This page records a search among 11 crystals that contain aluminium for an estimated Vickers hardness of 4.5 GPa (tolerance 0.1 GPa). Calculations were done one by one with PET-OMat-S in UPET 0.3.1. Earlier calculations already give the bulk modulus for all candidates. Here they are:

| candidate | bulk modulus (GPa) |
|---|---|
| Al4SbAs2P (Amm2) | 63.30 |
| Al2GaAs2N (P3m1) | 75.39 |
| AlIn2Sb3 (Imm2) | 39.66 |
| Al3Sb2As (Cc) | 53.51 |
| Al2GaB2N5 (R3m) | 222.87 |
| Al2SbAs (Pmm2) | 56.32 |
| AlGa5Sb3As3 (R3) | 49.06 |
| Al2In3Sb4As (R3m) | 42.37 |
| Al3AsP2 (Imm2) | 77.04 |
| Al4In2As3P3 (P3m1) | 65.49 |
| AlB2Sb2P (I-4m2) | 85.49 |

In earlier results for crystals that contain aluminium, the estimated Vickers hardness is mostly higher when the bulk modulus is higher. This trend guides the choice. I began with Al2In3Sb4As and got 3.2 GPa. That is too low, so next is a crystal with a higher bulk modulus: Al4SbAs2P, with 63.30 GPa. It gives 5.3 GPa. Drawing a straight line through the last two results points to a bulk modulus near 55.33 GPa. I ran Al2SbAs, with 56.32 GPa, and got 5.0 GPa. Too high. I moved to AlGa5Sb3As3, whose bulk modulus is lower at 49.06 GPa, and got 4.5 GPa. This crystal is the match, and the search is finished after four runs.